## Choosing the strain along [100] under uniaxial stress that gives Ba3In2O6 (I4/mmm) a wanted transverse strain

The question is at which strain along [100] under uniaxial stress the transverse strain of Ba3In2O6 (I4/mmm) reaches 0.668 %, within 0.060 %. Calculations with PBEsol in VASP 6.6.1 answer it. We can run calculations at the following settings only: -1.5, -0.75, +0.75 and +1.5 %.

We begin with a run at +1.5 %. This gives −0.597 %. At this point the value is too low. The relevant fact is that a crystal that is stretched in one direction usually shrinks across it. This points to +0.75 % as the next setting. The run gives −0.304 %. By a linear estimate, the target lies at about −1.74 %. We take the nearest available setting, −1.5 %. The result is 0.648 %. The result lies within the tolerance. The search took three runs in total.